A mean nearest-neighbour distance of 2.16 Å is wanted, within 0.02 Å. The candidates are 10 crystals of space group I4/m that contain oxygen. Each is calculated in turn, with PBEsol in the unnamed plane-wave code.

The table below gives the known mean atomic mass of every candidate.

| candidate | mean atomic mass (u) |
|---|---|
| Sr2MnTeO6 | 45 |
| Sr4CaO5 | 47 |
| LaTaPb2O6 | 83 |
| Ba4CaO5 | 67 |
| ScTaPb2O6 | 74 |
| Sr2RuSnO6 | 49 |
| ZrO2 | 41 |
| Sr2NiTeO6 | 46 |
| Sr2TiPtO6 | 51 |
| Ba2AgSbO6 | 60 |

It has been found for crystals of space group I4/m that contain oxygen that, where the mean atomic mass is higher, the mean nearest-neighbour distance is mostly larger as well. This guides the search.

The search begins with Sr2MnTeO6. It gives 2.09 Å.

Too low a value is found. Next comes Sr2TiPtO6, whose mean atomic mass is higher, at 51 u. The result is 2.07 Å.

Against the rule of thumb, Sr2TiPtO6 led away from the target. Clearly, the mean atomic mass does not decide everything. Further candidates are tried. With the value too low, Ba2AgSbO6 follows, having a higher mean atomic mass of 60 u. It gives 2.15 Å.

With this crystal, the search is complete after three runs.